## Finding the number of layers that gives GeSe (Pnma) a chosen electron affinity

The task is to find the number of layers at which GeSe (Pnma) has an electron affinity of 3.49 eV. A deviation of 0.02 eV is allowed. Each run uses HSE06@PBE in GPAW 26.7.0. These calculations start from structures relaxed with rev-vdW-DF2. The calculations can be done only at 1, 2, 3 and 4 layers.

At 2 layers, the first run gives 3.31 eV. Too low so far. A single run cannot show the direction. We therefore try 3 layers, which gives 3.41 eV. The result moved toward the target and stopped short. The next setting is 4 layers, further on. It yields 3.48 eV. The value lies within the tolerance. We stop after three runs.